**Screening films with (001) faces for a target ionisation energy**

Among 11 films with (001) faces, which one has an ionisation energy of 6.67 eV? The tolerance is 0.10 eV. Candidates are calculated one after another with PBE in CP2K 2026.2.

The table below gives the mean nearest-neighbour distance of each candidate, taken from earlier calculations.

| candidate | crystal structure | film | mean nearest-neighbour distance (Å) |
|---|---|---|---|
| GeO2(001) | rutile | 4.3 Å | 1.799 |
| NaLaO2(001) | I4_1/amd | 11.4 Å | 2.405 |
| YNbO4(001) | P2/c | 10.5 Å | 1.959 |
| Al2Ge2O7(001) | C2/c | 9.1 Å | 1.758 |
| ZrGeO4(001) | I4_1/a | 10.5 Å | 1.856 |
| ZrO2(001) | rutile | 4.8 Å | 2.020 |
| HfO2(001) | I4_1/amd | 13.1 Å | 2.057 |
| Ti3S2O4(001) | – | 7 Å, S at the surface | 2.019 |
| BiVO4(001) | I4_1/a | 5.9 Å | 1.831 |
| ScTaO4(001) | P2/c | 5.2 Å | 1.893 |
| MgO(001) | rock salt | 10.5 Å | 2.133 |

For films with (001) faces, earlier results link the mean nearest-neighbour distance and the ionisation energy. Where the mean nearest-neighbour distance is larger, the ionisation energy is mostly lower. This guides the selection.

1. Candidate one is YNbO4(001). Its calculated ionisation energy is 7.24 eV.
2. The value is above the target. The next candidate needs a larger mean nearest-neighbour distance. ZrO2(001) has 2.020 Å and gives 4.72 eV.
3. A straight line through the last two results puts the target at a mean nearest-neighbour distance of about 1.973 Å. Of the crystals left, Ti3S2O4(001) comes nearest with 2.019 Å, and it gives 6.71 eV.

The tolerance is met by this crystal. The search took three runs in total.